Selecting from crystals that contain indium by shear modulus

To find a crystal among 12 crystals that contain indium with a shear modulus of 27 GPa, within 1 GPa, the candidates were calculated one by one with PET-OMAD-S+D3(BJ), using UPET. The table below lists the formation energy of the candidates, as obtained in earlier calculations.

| candidate | formation energy (eV/atom) |
|---|---|
| YAl2In2N5 (Cm) | −0.902 |
| ScAl3In4N8 (Pm) | −0.759 |
| ScAlIn2N4 (Cm) | −0.829 |
| Al3In2As5 (Imm2) | −0.261 |
| AlGaInP3 (Imm2) | −0.332 |
| AlGaInAs3 (Imm2) | −0.236 |
| Ga4In2AsP5 (Cm) | −0.253 |
| AlIn2As3 (C222_1) | −0.201 |
| InSb3S6 (R3m) | −0.456 |
| Y2Al5InN8 (R-3m) | −1.240 |
| AlGaIn4N6 (P3m1) | −0.339 |
| Al4InP5 (R3m) | −0.424 |

Among crystals that contain indium, earlier results had shown that a higher formation energy was mostly accompanied by a lower shear modulus. I used this to choose the next candidate. Starting with Al3In2As5, the shear modulus was found to be 30 GPa. This was too high, so a crystal with a higher formation energy was tried next: AlGaInAs3, with a formation energy of −0.236 eV/atom. It gave 30 GPa. The result was too high. A candidate with a higher formation energy was therefore chosen, AlIn2As3 at −0.201 eV/atom, and it gave 27 GPa. It was thus the crystal the search had aimed at, and no further candidates were examined.